The minimum direct gap of ZrSiC2 (Cm) depends on the strain along [001] under uniaxial stress. We look for the strain along [001] under uniaxial stress that gives 0.278 eV, within 0.009 eV. For this we run PBE calculations in VASP. The calculations can be done only at -3, -2, -1 and 0 %.

We start at 0 %. The result is 0.345 eV. The first run sits at one end of the available settings. Its value is too high. Settings on one side remain to be tried. Next comes −2 %, with a result of 0.215 eV. A linear estimate from the last two runs points to about −1.0 %. We take the nearest setting, −1 %. The result is 0.281 eV. The value lies within the tolerance. We stop after three runs.